Search among crystals that contain tellurium for a target transverse speed of sound

Which of 11 crystals that contain tellurium has a transverse speed of sound of 3.67 km/s, within 0.09 km/s? To answer this, I calculated the transverse speed of sound of one candidate after another with PBEsol in VASP. The volume per atom of each candidate is known from earlier calculations and is listed below.

\begin{tabular}{lrr}
\hline
candidate & structure & volume per atom (Å³) \\
\hline
Cd3Te2Se & Imm2 & 32.1 \\
SrPtTeO6 & P312 & 14.2 \\
Cu2HgSiTe4 & I-42m & 27.4 \\
PbTe & rock salt & 33.4 \\
InCdAsTe & R3m & 31.1 \\
Ge2PbTe3 & P-3m1 & 28.3 \\
Mg6WTeO12 & R-3 & 11.0 \\
Mg2Cd2HgTe5 & R3m & 34.0 \\
Zn3Te2Se & Imm2 & 26.0 \\
Mg3CdTe4 & Cm & 33.6 \\
TeSO6 & R-3 & 9.6 \\
\hline
\end{tabular}

Among crystals that contain tellurium, a larger volume per atom has mostly gone with a lower transverse speed of sound in earlier results, and I chose candidates accordingly. The first candidate is Ge2PbTe3, whose transverse speed of sound comes out as 2.31 km/s. The value is below the target. Moving to a smaller volume per atom, I calculated SrPtTeO6, whose volume per atom is 14.2 Å³, and found 2.64 km/s. Because this is too low, I picked TeSO6 next, with a smaller volume per atom (9.6 Å³). The calculation yields 5.02 km/s. Drawing a straight line through the two most recent results gives a volume per atom of roughly 12.2 Å³. I therefore calculated Mg6WTeO12 (11.0 Å³), the nearest candidate left, and obtained 3.73 km/s. That is within the tolerance of the target, and I stopped the search at this crystal.